The task is to find, among 10 crystals of space group R-3m that contain sulfur, a crystal with a maximum zone-centre phonon frequency without LO shift of 269.0 cm⁻¹. The tolerance is 4.0 cm⁻¹. The calculations use PBE in VASP, one candidate at a time. We already have the mean nearest-neighbour distance of each candidate from earlier calculations. The values are as follows.

| candidate | mean nearest-neighbour distance (Å) |
|---|---|
| MgS2 | 2.269 |
| TlBiS2 | 2.956 |
| Hf3PtS8 | 2.487 |
| NaBiS2 | 2.878 |
| CdPb3S4 | 2.916 |
| CsLuS2 | 2.921 |
| KInS2 | 2.815 |
| Pb5SeS4 | 3.016 |
| Pb4SeS3 | 3.020 |
| BaMgS2 | 2.843 |

Within crystals of space group R-3m that contain sulfur, crystals with a larger mean nearest-neighbour distance mostly show a lower maximum zone-centre phonon frequency without LO shift. This comes from earlier results. It guides which candidate we try.

The search begins with Pb4SeS3, which gives 221.6 cm⁻¹.

The result is too low. The search moves to a smaller mean nearest-neighbour distance. The next candidate is CdPb3S4, at 2.916 Å. It yields 234.4 cm⁻¹.

The value lies below the target. So the next candidate should have a smaller mean nearest-neighbour distance. We take KInS2, whose mean nearest-neighbour distance is 2.815 Å. The result is 270.8 cm⁻¹.

The result lies within the tolerance. So this is the crystal sought.